Adjustment of biaxial strain in the (010) plane to meet a mean nearest-neighbour distance specification for Zn2Sn2AsP3 (C2)

Question: at which biaxial strain in the (010) plane does the mean nearest-neighbour distance of Zn2Sn2AsP3 (C2) reach 2.4710 Å, within 0.0020 Å? Calculations with PBE in CP2K are used to answer it. Only the following settings can be checked: -1, 0, +1 and +2 %.

First, at 0 %: 2.4553 Å. So far the value is too low, and stretching a crystal usually moves its atoms apart. On that basis +2 % is next. Outcome: 2.4760 Å. Next, +1 %, between 0 % and +2 %, where the target must lie. It returns 2.4669 Å. No available setting meets the target. Neighbours +1 % and +2 % bracket 2.4710 Å, yet both miss the tolerance. Closest: +1 %, at 2.4669 Å. Linear interpolation puts the target at about +1.5 %.

For reference, the runs are tabulated here in the sequence in which they were carried out.

```
strain (%)  mean nearest-neighbour distance (Å)
0                                        2.4553
2                                        2.4760
1                                        2.4669
```